Using UPET with PET-OMat-S+D3(BJ), we search for the share of Ga replaced by Al at which Ga2BiSb (I-42d) reaches a lattice parameter c of 12.4924 Å, within 0.0003 Å. Calculations are available only at the following settings: 0, 25, 50, 75 and 100 %.

Our starting point is 25 %, which gives 12.4919 Å.

The result is too low, but one run says nothing about the direction. A second run at 0 % gives 12.4834 Å.

Since the last step went the wrong way, we switch to the other side. At 75 % the result is 12.5090 Å.

The target lies between the results at 25 % and 75 %, so the next run is at 50 %, between the two. It gives 12.4934 Å.

The results for 25 % and 50 % enclose the target of 12.4924 Å. These two settings are neighbours, so there is nothing in between to try, and neither result lies within the tolerance. The closest result is the one for 25 %, namely 12.4919 Å. On a straight line between the two, the target corresponds to roughly 33 %.